## Locating a crystal of specified band gap among crystals of space group P3m1

The 15 crystals of space group P3m1 considered here are calculated one at a time with mBJ in VASP, until one gives a band gap of 1.313 eV within 0.100 eV. The geometries were taken from an earlier relaxation with PBE.

The known mean atomic masses of the candidates are as follows.

```
candidate   mean atomic mass (u)
Zn6Hg2SeS7                  68.6
MgNiO2                      28.7
ScGaN2                      35.7
Zn2CdHgSe4                  95.0
Mg2SeS                      39.9
CdZnS2                      60.5
YScN2                       40.5
ZnCd2SeS2                   72.2
Zn6Te2SeS3                  68.6
MgZn5S6                     45.3
ZnHgSe2                    106.0
B3Sb2As                     58.5
GaAlSb2                     85.1
YScAlN3                     33.8
SiSnC2                      42.7
```

The choice is guided by earlier results for crystals of space group P3m1, in which a higher mean atomic mass is mostly accompanied by a smaller band gap.

The search begins with ZnHgSe2, which gives 0.919 eV. The result falls short of the target. The next candidate is therefore Zn2CdHgSe4, whose mean atomic mass is lower at 95.0 u, and it yields 1.259 eV. This crystal meets the target within the tolerance and is the one sought, found after two runs.